We search 16 crystals of space group P4/mmm for one with an elastic constant C44 of 117.64 GPa, give or take 6.00 GPa, running MACE-MPA-0 in MACE for one candidate at a time.

Earlier calculations supply the volume per atom of the candidates. They appear in the following table.

| candidate | volume per atom (Å³) |
|---|---|
| CoWSi2Ge2 | 13.6 |
| ScGaN2 | 10.8 |
| RbLaSi2O6 | 10.5 |
| Ba2TaNbO6 | 14.2 |
| MnCo3 | 11.5 |
| MnFe2Ni9 | 11.3 |
| Ti2CuIr | 14.7 |
| Fe2Ni9Pt | 11.5 |
| Hg2Sn2Te3Se | 29.8 |
| Sc2CoSn | 19.0 |
| Ti2CuRh | 14.7 |
| Nb3Co2Cu | 14.6 |
| CdSnSeS | 24.4 |
| La2InCu | 27.5 |
| YBi2ClO4 | 17.4 |
| NbWSi4 | 14.0 |

The choice follows a trend from earlier results: in crystals of space group P4/mmm, the volume per atom and elastic constant C44 mostly move in opposite directions, so a larger volume per atom points to a lower elastic constant C44. We begin the search at La2InCu, which yields 26.48 GPa. We need a higher value and turn to YBi2ClO4, with a smaller volume per atom of 17.4 Å³. It returns 9.89 GPa. The result for YBi2ClO4 moves away from the target, against the rule of thumb. So the volume per atom is not all that counts, and we continue. Since the value is too low, we try ScGaN2, which has a smaller volume per atom (10.8 Å³). Result: 120.22 GPa. This is the crystal we want, and the search ends.